**Pressure as a control parameter for the density of HfWTeS3 (P3m1)**

For HfWTeS3 (P3m1), the pressure required to bring the density to 7.78 g/cm³, within 0.02 g/cm³, was established by a series of r2SCAN+D3(BJ) calculations with VASP 6.6.1. Runs can be performed only at the settings 0, 0.5, 1, 1.5 and 2 GPa, and no intermediate values are accessible.

A first run at 0 GPa gave 7.44 g/cm³. The value obtained so far was too low. Since pressure raises the density, the search moved to 1 GPa, which gave 7.63 g/cm³. Linear estimation from the last two runs gives approximately 1.79 GPa. The calculation was therefore performed at 2 GPa, the nearest setting available, and gave 7.79 g/cm³. The target of 7.78 g/cm³ is thus met within the tolerance, and the search was concluded after three runs.